Calculations with rev-vdW-DF2 in CP2K were used to find, among 10 crystals of three elements, one whose minimum direct gap is 4.035 eV, within 0.200 eV. One candidate was calculated at a time. The crystal structures had been relaxed with r2SCAN before these calculations were made. Known values of the mean atomic mass for all candidates are listed below.

| candidate | structure | mean atomic mass (u) |
|---|---|---|
| GeSnO4 | Pnc2 | 42.6 |
| W3MoO12 | I4mm | 52.5 |
| GeSnC2 | Cm | 53.8 |
| MgSiN2 | Pna2_1 | 20.1 |
| Si3Sn3N8 | R3 | 39.5 |
| HfSn3O8 | Cmmm | 55.2 |
| In2Sn2O7 | Fd-3m | 52.6 |
| NaScF4 | R-3m | 24.0 |
| Al5InN6 | Cm | 27.8 |
| Sc2H2C | I-4m2 | 20.8 |

The candidates were chosen with the help of earlier results for crystals of three elements, in which a higher mean atomic mass mostly goes together with a smaller minimum direct gap.

For GeSnO4, the first candidate, the minimum direct gap came out as 1.385 eV. Too low, so the search moved to a lower mean atomic mass, choosing Sc2H2C at 20.8 u. It gave 1.519 eV. To bring the result up, MgSiN2 was taken next, as its mean atomic mass of 20.1 u is lower. It gave 4.577 eV. No crystal meeting the criteria was identified in three runs. A mean atomic mass in the range 20.1 u to 20.8 u is indicated by the results and by the rule used for the search, but no candidate that has not yet been tried lies in that range. The best result, 4.577 eV, was obtained for MgSiN2.